The task is to find, among 10 films that contain zirconium, a crystal whose density of states near the Fermi level is 0.516 states/eV per atom to within 0.030 states/eV per atom. Each candidate is calculated in turn with PBEsol, using the unnamed code.

For every candidate the mean nearest-neighbour distance is known from earlier calculations, and the table below summarises these values.

\begin{tabular}{lrrr}
\hline
candidate & crystal structure & film & mean nearest-neighbour distance (Å) \\
\hline
Zr3Si(110) & P4\_2/n & 7.7 Å & 2.735 \\
Zr3Hf2N5(100) & C2/m & 18.5 Å & 2.187 \\
Zr3AlIn2(110) & P4/mmm & 4.4 Å & 2.946 \\
ZrTiN(100) & Cmmm & 10.4 Å & 2.114 \\
Zr2CN(110) & P4/mmm & 13.8 Å & 2.255 \\
Zr3C2N(10-10) & P-31m & 14.6 Å & 2.239 \\
ZrTiSi2Ge2(100) & C2 & 4.4 Å & 2.530 \\
ZrVSe4(010) & Pc & 6.3 Å & 2.403 \\
CaZrCo4Si4(010) & C2/m & 3.8 Å & 2.313 \\
ZrTiSi4(010) & Amm2 & 9.0 Å & 2.500 \\
\hline
\end{tabular}

For films that contain zirconium, earlier results suggest that a larger mean nearest-neighbour distance mostly goes with a higher density of states near the Fermi level. This trend helps us decide which candidate to try next. We begin the search with Zr2CN(110), obtaining a density of states near the Fermi level of 0.259 states/eV per atom. Too low. A crystal with a larger mean nearest-neighbour distance should bring us closer, so we try ZrVSe4(010) with 2.403 Å, which gives 0.520 states/eV per atom. This crystal is therefore the one we were looking for, and the search ends here.